Which strain along [111] under uniaxial stress gives SrCl2 (fluorite) the wanted mean nearest-neighbour distance

For SrCl2 (fluorite), we look for the strain along [111] under uniaxial stress at which the mean nearest-neighbour distance equals 3.031 Å to within 0.004 Å. Each run uses r2SCAN in VASP. The available runs cover -4.5, -3, -1.5 and 0 % and no other settings.

At -4.5 %, the first result is 2.944 Å. The current result is too low, and stretching a crystal usually moves its atoms apart. The search accordingly continues with -1.5 % and obtains 2.997 Å. The straight line through the last two results meets the target at roughly +0.4 %. Running at the nearest setting, 0 %, gives 3.028 Å. The result is close enough to 3.031 Å, and no further runs are needed.

Every run described above appears in the following table, in order of execution.

| strain (%) | mean nearest-neighbour distance (Å) |
|---|---|
| -4.5 | 2.944 |
| -1.5 | 2.997 |
| 0 | 3.028 |